Target effective electron mass among crystals that contain chlorine

Calculations with PBEsol+D3(BJ) in SIESTA 5.4.2 are made one candidate at a time to find which of 10 crystals that contain chlorine has an effective electron mass of 0.31 mₑ, within 0.01 mₑ.

The table lists the band gap of the candidates, as obtained in earlier calculations.

\begin{tabular}{lrr}
\hline
candidate & structure & band gap (eV) \\
\hline
K2LiBiCl6 & P4/mmm & 1.34 \\
Cd3Cl4F2 & I4/mmm & 2.50 \\
Cs2LiBiCl6 & P4/mmm & 0.93 \\
Rb2LiBiCl6 & P4/mmm & 1.12 \\
CsRbTl2BrCl5 & Imm2 & 0.35 \\
Cd3BrCl3F2 & Fmm2 & 2.59 \\
Rb2Tl2BrCl5 & I4mm & 0.43 \\
ZnCdCl4 & C2/m & 3.82 \\
Cd3Br2Cl2F2 & Fmmm & 2.27 \\
Mg2BrCl3 & P-6m2 & 2.72 \\
\hline
\end{tabular}

Among crystals that contain chlorine, those with a larger band gap have mostly had a larger effective electron mass in earlier results, and the search uses this as a guide.

For Cs2LiBiCl6, the first candidate, the effective electron mass comes out as 0.21 mₑ.

Since the value falls short of the target, a crystal with a larger band gap is chosen next. This is Mg2BrCl3, at 2.72 eV, which gives 0.35 mₑ.

Drawing a straight line through the two latest results gives a band gap of roughly 2.21 eV. Among the candidates left, Cd3Br2Cl2F2 (2.27 eV) is closest and gives 0.29 mₑ.

The linear estimate from the last two results is a band gap of about 2.42 eV. Cd3Cl4F2, with 2.50 eV, is the nearest remaining candidate. Its result is 0.31 mₑ.

The result agrees with the target of 0.31 mₑ within the tolerance. The search ends with this crystal.